The question here is at which biaxial strain in the (110) plane the density of NaCuSe (P4/nmm) comes within 0.008 g/cm³ of 4.678 g/cm³. I answered it with PBE calculations in VASP. The answer has to come from runs at 0, +0.8, +1.6 and +2.4 %, as I cannot run at any other setting.

At 0 %, the first run gives 4.738 g/cm³.

So far the value is too high. Since stretching a crystal usually lowers its density, I moved to +0.8 %, which gives 4.700 g/cm³.

A straight line through the two latest runs points to about +1.26 %. The nearest available setting is +1.6 %, where I obtained 4.661 g/cm³.

Between the adjacent settings +0.8 % and +1.6 %, the results bracket 4.678 g/cm³, but both miss it by more than the tolerance. The closest is +1.6 %, which gives 4.661 g/cm³. Interpolating linearly, I would expect 4.678 g/cm³ at about +1.25 %.